The search covers 11 crystals of space group C2 and seeks an effective hole mass of 2.551 mₑ, within 0.100 mₑ, using PBEsol in Quantum ESPRESSO for one candidate after another. Earlier calculations give the band gap of each candidate, as the following table lists.

```
candidate,band gap (eV)
SiSnSe4,1.0
K2Hg3Si2S8,1.6
Nb2ZnCdS7,0.6
AlIn4SbAs2P2,0.3
SiSe2,1.4
Al2Ga4SbAs4P,0.6
Hf2CO6,4.1
Sc4N3F3,1.9
AlInCu2W4O16,0.8
CdHgSnSe2S2,0.7
WSnO5,2.4
```

The search relies on a trend from earlier results for crystals of space group C2: where the band gap is larger, the effective hole mass is mostly larger as well.

A calculation for AlInCu2W4O16, the first candidate, gives an effective hole mass of 2.241 mₑ.

Too low. A candidate with a larger band gap follows, namely SiSe2 at 1.4 eV, and yields 1.161 mₑ.

Against the rule of thumb, SiSe2 lands further from the target. The band gap is not all that counts. Since the value lies below the target, the search picks WSnO5, whose band gap of 2.4 eV is larger. It gives 3.030 mₑ.

The last two results, joined by a straight line, point to a band gap of about 2.1 eV. Sc4N3F3 (1.9 eV) lies nearest and gives 2.514 mₑ.

This matches the target of 2.551 mₑ, and the search ends after four runs.